## Determination of the biaxial strain in the (0001) plane that gives Li2FeNi3O8 (R-3m) a specified density

The task is to determine the biaxial strain in the (0001) plane at which the density of Li2FeNi3O8 (R-3m) reaches 4.923 g/cm³, within 0.007 g/cm³. This is addressed by calculations with LDA in VASP. Calculations are available only at the following settings: 0, +0.75, +1.5 and +2.25 %.

The search begins at +0.75 %, which gives 4.973 g/cm³. With the result too high, the next setting is chosen on the side indicated by physics: stretching a crystal usually lowers its density. The run at +2.25 % returns 4.880 g/cm³.

Drawing a straight line through the two most recent results gives an estimate of about +1.56 %. At +1.5 %, the nearest setting available, the value is 4.927 g/cm³. The result is close enough to the target, and the search stops after three runs.

The following table records all runs described above, in chronological order.

```json
[
  {"strain (%)": 0.75, "density (g/cm³)": 4.973},
  {"strain (%)": 2.25, "density (g/cm³)": 4.880},
  {"strain (%)": 1.5, "density (g/cm³)": 4.927}
]
```